We sought which of 15 crystals that contain nitrogen has a minimum direct gap of 3.790 eV, within 0.100 eV, calculating the minimum direct gap one candidate at a time with PBE+D3 in CP2K 2026.2. The geometries were taken from earlier relaxations performed with PBEsol.

The mean atomic mass of each candidate, which was already known, is listed in the following table.

| candidate | structure | mean atomic mass (u) |
|---|---|---|
| Al2InN3 | P3m1 | 35 |
| InAlN2 | Pna2_1 | 42 |
| Ge2SiN4 | P2_1/m | 33 |
| CaLi4N2 | I4_1/amd | 14 |
| Si2GeN4 | P2_1/m | 26 |
| AlIn4N5 | C2/m | 56 |
| Ge3N4 | P6_3/m | 39 |
| GaN | wurtzite | 42 |
| Si3N4 | I-43d | 20 |
| Si3Ge3N8 | Pm | 30 |
| Al3GaIn2N6 | Cm | 39 |
| Ga3AlN4 | P3m1 | 37 |
| Ge2SiN4 | Cc | 33 |
| Si3N4 | P6_3/m | 20 |
| Cd4Si2GeSnN8 | P1 | 51 |

For crystals that contain nitrogen, earlier results indicate that the minimum direct gap is mostly smaller where the mean atomic mass is higher. We use this to guide the choice.

The first candidate is Cd4Si2GeSnN8, with a calculated minimum direct gap of 1.256 eV.

As the result is too low, Si2GeN4 was taken next because of its lower mean atomic mass, 26 u, and it gives 3.722 eV.

The search therefore ends with this crystal, which is the one that was sought.